### Which of the crystals that contain magnesium has the wanted maximum zone-centre phonon frequency without LO shift?

I have 17 crystals that contain magnesium to choose from and want one with a maximum zone-centre phonon frequency without LO shift of 557 cm⁻¹, within 20 cm⁻¹. The maximum zone-centre phonon frequency without LO shift is calculated with PET-OMat-S in UPET, candidate by candidate.

The table shows the volume per atom of the candidates, taken from earlier calculations.

```
candidate,volume per atom (Å³)
MgHg4S5 (I-4m2),26.1
MgZnCd2Te4 (Cm),34.1
MgSnPbS3 (P3m1),23.2
MgO (P4_2/mnm),12.8
Mg2Pb2SeS3 (P3m1),29.9
Mg2CdCo3O6 (P3m1),10.4
Mg2Mn6CN (P4/mmm),11.7
Mg7ZnTe2Se6 (Amm2),28.2
Mg3CdSi2Ge2N8 (P1),11.8
SrMgO2 (Pnma),13.6
Mg2ScTaS6 (Fm-3m),22.9
MgB2 (P6/mmm),9.6
MgBe2As2 (P-3m1),16.1
MgCuP (P-62m),14.9
MgV2SnO8 (Amm2),12.6
MgPb2SeS2 (Imm2),25.2
Mg2ZnHgTe4 (Cm),33.8
```

For crystals that contain magnesium, earlier results suggest that the maximum zone-centre phonon frequency without LO shift is mostly lower where the volume per atom is larger. I let this guide the search.

The first candidate is MgHg4S5. Its maximum zone-centre phonon frequency without LO shift comes out as 328 cm⁻¹.

The result lies below the target. Next I take MgBe2As2, with a smaller volume per atom of 16.1 Å³, and obtain 450 cm⁻¹.

Too low, so the next candidate should have a smaller volume per atom. I pick Mg2Mn6CN, with 11.7 Å³, which gives 652 cm⁻¹.

From the last two results, a straight line suggests a volume per atom near 13.8 Å³. I take SrMgO2, the nearest of those left at 13.6 Å³, and obtain 547 cm⁻¹.

So this is the crystal the search was after, and I stop here.